Finding the biaxial strain in the (100) plane that sets the volume per atom of LiZnSb (P4/nmm)

We look for the biaxial strain in the (100) plane that brings the volume per atom of LiZnSb (P4/nmm) to 21.400 Å³. A deviation of 0.030 Å³ is allowed. The method is r2SCAN, in VASP. The choice of setting is limited to 0, +0.5, +1 and +1.5 %.

First run: 0 %. Result: 20.831 Å³. The result is too low. Recall that stretching a crystal usually gives it more volume. We therefore try +1 % and get 21.218 Å³. A linear estimate from the last two runs gives about +1.47 %. The closest setting we can use is +1.5 %. The result is 21.402 Å³. This is within the tolerance. The search ends.

For reference, the table below shows each run in turn.

```json
[
  {"strain (%)": 0, "volume per atom (Å³)": 20.831},
  {"strain (%)": 1, "volume per atom (Å³)": 21.218},
  {"strain (%)": 1.5, "volume per atom (Å³)": 21.402}
]
```